### Finding the right biaxial strain in the (0001) plane for a chosen in-plane stress in In4SbAs3 (P3m1)

At which biaxial strain in the (0001) plane does the in-plane stress of In4SbAs3 (P3m1) reach 1.1 GPa, give or take 0.1 GPa? Calculations with PBE in CP2K can answer that. Only -1.6, -0.8, +0.8 and +1.6 % are available as settings for the runs.

The search opens at -0.8 %, with a result of -0.8 GPa.

With the current value too low, we can use a simple physical fact. More stretching needs more tensile stress. Following this, the search moves to +1.6 % and obtains 1.4 GPa.

The results at -0.8 % and +1.6 % fall on either side of the target, so we try +0.8 %, between the two. It gives 0.7 GPa.

No setting hits the target. The target of 1.1 GPa lies between the results for +0.8 % and +1.6 %, two neighbouring settings, yet neither comes within the tolerance. The closest is +1.6 %, at 1.4 GPa. A straight line between the two results would reach the target at about +1.26 %.